For CoNiTe2 (P-3m1), we want the strain along [0001] under uniaxial stress that gives a mean nearest-neighbour distance of 2.6412 Å within 0.0020 Å. Calculations with PBE in Quantum ESPRESSO 7.5 settle this. Runs are possible only at the following settings: -2, -1, 0, +1 and +2 %.

At -2 %, the first result is 2.6136 Å. The current result is too low. We know that stretching a crystal usually moves its atoms apart, so we move to 0 %, and the value there is 2.6360 Å. The step helped but did not go far enough. At +2 %, further along, the result is 2.6475 Å. A straight line through the two latest results hits the target at about +0.9 %. The closest setting is +1 %, with a result of 2.6423 Å. That is close enough to the target of 2.6412 Å, and the search stops.